**Search over strain along [010] under uniaxial stress for the volume per atom of Si7Ge3 (Cm)**

Si7Ge3 (Cm), volume per atom. Want 21.43 Å³, within 0.02 Å³. Will scan strain along [010] under uniaxial stress. PBE calculations in GPAW. The available settings are -2.4, -1.6, -0.8 and 0 %. Nothing in between can be run.

At −0.8 % the value is 21.33 Å³.

0 % is next, because stretching a crystal usually gives it more volume and the value so far is too low. It gives 21.43 Å³. The result is within the tolerance. The search is finished after two runs.